## Control of volume per atom in Ge (diamond) by biaxial strain in the (001) plane

This section searches for the biaxial strain in the (001) plane that gives Ge (diamond) a volume per atom of 24.731 Å³, with a tolerance of 0.020 Å³. All runs use GFN1-xTB, as implemented in tblite 0.8.0. The available settings are limited to 0, +0.5, +1 and +1.5 %.

The first run, at 0 %, gives 24.382 Å³. So far the value is too low. The next setting, +0.5 %, is chosen on the side indicated by the fact that stretching a crystal usually gives it more volume, and it gives 24.500 Å³. From a linear estimate through the last two points, the target lies at about +1.48 %. The run at the nearest available setting, +1.5 %, gives 24.735 Å³. This meets the target of 24.731 Å³ within the tolerance, and no further runs are needed.